The question was which of 12 films with (100) faces that contain sulfur came to a minimum direct gap of 2.014 eV, within 0.070 eV. Candidates were calculated one after the other with PBE in GPAW. Earlier calculations had given the mean nearest-neighbour distance for every candidate. These values are listed below.

| candidate | crystal structure | film | mean nearest-neighbour distance (Å) |
|---|---|---|---|
| Ga2SeS2(100) | Imm2 | 7.5 Å | 2.284 |
| TlBiSeS(100) | C2/m | 7.5 Å | 2.932 |
| CsRbGa2S4(100) | C2 | 7.1 Å | 2.577 |
| Ge4Se5S3(100) | C2 | 10.2 Å | 2.315 |
| CdSO4(100) | Pmn2_1 | 6.6 Å | 1.618 |
| CdBiS2Br(100) | C2/m | 19.9 Å | 2.628 |
| Zn2CdS3(100) | I-4m2 | 5.9 Å | 2.353 |
| Li3PS4(100) | I-42m | 5.6 Å | 2.158 |
| Zn3Te2S(100) | I-4m2 | 4.2 Å | 2.437 |
| AlGaS3(100) | C2/m | 7.6 Å | 2.319 |
| In2TeS(100) | Pmn2_1 | 8.5 Å | 2.576 |
| K2S3(100) | Cmc2_1 | 14.7 Å | 2.527 |

Among films with (100) faces that contain sulfur, a larger mean nearest-neighbour distance had mostly gone with a smaller minimum direct gap in earlier results. The search was steered by this.

Run 1 was on In2TeS(100). The minimum direct gap came to 1.169 eV.

To bring the value up toward the target, a smaller mean nearest-neighbour distance was tried: Ga2SeS2(100), at 2.284 Å, which gave 2.313 eV.

The last two results, joined by a straight line, placed the target near a mean nearest-neighbour distance of 2.360 Å. The nearest candidate left, Zn2CdS3(100) at 2.353 Å, was run next and gave 1.973 eV.

That matched the target of 2.014 eV within the tolerance, and the search among crystals stopped here.